Matching a set formation energy within crystals of four elements

Which of 9 crystals of four elements has a formation energy of −2.436 eV/atom, within 0.090 eV/atom? The formation energy is calculated for one candidate at a time with PBE in CP2K 2026.2.

Earlier calculations give the volume per atom of each candidate:

| candidate | structure | volume per atom (Å³) |
|---|---|---|
| Ti2TaSiC2 | P-6m2 | 12.33 |
| ZrWSi2O8 | Pm | 10.02 |
| CdHgTeSe | P3m1 | 33.65 |
| Ga4SbAs2P | Cm | 24.71 |
| La2VMoN4 | P-6m2 | 12.69 |
| ZrHfSn2O8 | P-1 | 12.90 |
| Al2Ga2Sb3As | P-4m2 | 28.70 |
| BaSrZr2O6 | P4/mmm | 15.01 |
| Al3Ga2As3P2 | Cm | 22.61 |

In earlier results for crystals of four elements, the formation energy is mostly higher when the volume per atom is larger. This is used to choose the next candidate.

1. The first candidate is Ti2TaSiC2, with a calculated formation energy of −0.814 eV/atom.
2. Since the value is above the target, a candidate with a smaller volume per atom follows: ZrWSi2O8, at 10.02 Å³. Result: −2.449 eV/atom.

This crystal meets the criterion, so no further candidates are checked.